Which biaxial strain in the (0001) plane brings the density of Si7C (R3) to 2.76 g/cm³? We accept results within 0.01 g/cm³. Each run is done with VASP 6.6.1 at the PBEsol level. Only the settings -0.8, 0, +0.8 and +1.6 % are available for runs.

The search begins at 0 %, with a result of 2.78 g/cm³. So far the result is too high. From physics, stretching a crystal usually lowers its density. The next setting is chosen on the side this points to. +0.8 % gives 2.75 g/cm³. The result falls within the tolerance. The search is done, with two runs in total.